# Dependence of the uniaxial stress of ZrTi3N4 (C2/m) on strain along [001] under uniaxial stress

Target: a uniaxial stress of 4.43 GPa ± 0.50 GPa for ZrTi3N4 (C2/m). Setting varied: strain along [001] under uniaxial stress. Method: PET-MAD-S 1.6 in UPET. Runs are available only at -1.5, -0.75, +0.75 and +1.5 %.

Run 1 at -0.75 %: -2.50 GPa.

The result so far is too low. Since more stretching needs more tensile stress, the next run uses +1.5 %, which gives 4.38 GPa. The search is complete after two runs, since this value is within the tolerance.